Target: a maximum zone-centre phonon frequency without LO shift of 220.55 cm⁻¹ for Sn (diamond), tolerance 1.00 cm⁻¹. Variable: pressure. Calculations: GFN1-xTB in tblite. Calculations can be carried out for 0, 2, 4 and 6 GPa only, and at no other setting.

The search starts at 6 GPa, which gives 237.10 cm⁻¹. Result of the first run, made at an extreme setting: too high. This leaves settings on one side only. 2 GPa is run next and gives 220.86 cm⁻¹. This satisfies the tolerance, so no further runs are needed. Total: two runs.